## How the biaxial strain in the (0001) plane can be chosen to give ZrS2 (CdI2 type) a required band gap

The task is to find the biaxial strain in the (0001) plane at which ZrS2 (CdI2 type) has a band gap of 0.59 eV, allowing a deviation of 0.01 eV. To do so, we perform calculations with PBE+D3(BJ) in VASP 6.6.1. The available settings are limited to -1.5, -1, -0.5 and 0 %, and the answer must be sought among these.

We begin at 0 % and obtain 0.65 eV.

Since the first run sat at the edge of the available settings and its value was too high, the remaining settings all lie on one side. Of these, −1 % is tried next and gives 0.59 eV. Since this value is close enough to the target of 0.59 eV, the search is complete. It took two runs.